The aim is to find, among 8 crystals that contain zinc, one with a bulk modulus of 63.20 GPa, to within 1.00 GPa. Candidates are calculated one after another with PET-OMAD-S+D3(BJ), using UPET. The mean nearest-neighbour distance of each candidate is known from earlier calculations:

| candidate | mean nearest-neighbour distance (Å) |
|---|---|
| Zn6Te2Se3S (C2) | 2.40 |
| Zn2Cu4SiGeSe8 (Amm2) | 2.34 |
| Zn2PBr (R3m) | 2.33 |
| Mg2ZnCl6 (C2/m) | 2.45 |
| CdZnS2 (P3m1) | 2.35 |
| Zn2BeSeS2 (I-4m2) | 2.23 |
| Zn2CdHg2Te5 (Imm2) | 2.69 |
| Zn2Cd4Se3S3 (P3m1) | 2.45 |

Earlier results for crystals that contain zinc show that those with a larger mean nearest-neighbour distance mostly have a lower bulk modulus. This guides the choice of the next candidate.

1. For Zn2CdHg2Te5, the first candidate, the result is 48.97 GPa.
2. Since the value lies below the target, we take Zn2Cd4Se3S3, whose mean nearest-neighbour distance is smaller at 2.45 Å. Its result is 62.92 GPa.

Since this lies within the tolerance, the search ends with this crystal.